## KBr (rock salt): reaching a set lattice parameter a by adjusting pressure

The question for KBr (rock salt) is at which pressure its lattice parameter a reaches 6.0813 Å, within 0.0200 Å. I am answering it with PBEsol calculations in Quantum ESPRESSO. Runs are possible only at 0, 1.5, 3 and 6 GPa, so the answer has to come from these settings.

My first calculation was at 0 GPa. The result is 6.5271 Å.

The value so far was too high. Since pressure usually shortens the lattice parameters, I moved to 3 GPa, on the side this points to, and obtained 6.2420 Å.

A straight line through the last two runs reaches the target at about 4.7 GPa. The nearest available setting is 6 GPa, which gives 6.0700 Å.

This result lies within the tolerance, and I ended the search at this point.

The following table gathers the runs discussed above, listed in the sequence in which I performed them.

| pressure (GPa) | a (Å) |
|---|---|
| 0 | 6.5271 |
| 3 | 6.2420 |
| 6 | 6.0700 |